Screening crystals of space group R3m that contain selenium for a target minimum optical phonon frequency

Among 15 crystals of space group R3m that contain selenium, we look for a minimum optical phonon frequency of 36.2 cm⁻¹. Anything within 1.0 cm⁻¹ will do. The minimum optical phonon frequency comes from Stillinger-Weber calculations in LAMMPS 22 Jul 2025, done for one candidate after another. Earlier calculations give the bulk modulus of each candidate. They are listed below.

| candidate | bulk modulus (GPa) |
|---|---|
| Cd4HgTe4Se | 44.6 |
| Zn4CdTe4Se | 53.6 |
| Zn2SeS | 83.7 |
| Zn3Cd2Te4Se | 50.0 |
| CdHg4Te4Se | 44.0 |
| Zn5SeS4 | 82.9 |
| Zn7Se5S2 | 74.0 |
| Zn3CdSe2S2 | 73.0 |
| Zn3Hg5Se7S | 59.3 |
| Zn4TeSeS2 | 98.1 |
| Hg7Se3S4 | 60.7 |
| ZnHgSe2 | 58.9 |
| Zn6CdTe4Se3 | 63.5 |
| Zn4HgTe2Se3 | 67.6 |
| Zn4CdTe2Se3 | 66.8 |

We can use a trend seen in crystals of space group R3m that contain selenium. Those with a higher bulk modulus mostly have a higher minimum optical phonon frequency.

Candidate one is Zn3Hg5Se7S, with a result of 18.3 cm⁻¹.

To bring the value up, the next candidate has a higher bulk modulus: Zn3CdSe2S2 (73.0 GPa). The result is 55.3 cm⁻¹.

A linear estimate from the last two results points to a bulk modulus near 65.9 GPa. The closest remaining candidate is Zn4CdTe2Se3, with 66.8 GPa. Its result is 35.5 cm⁻¹.

This crystal meets the target, 36.2 cm⁻¹, and we stop after three runs.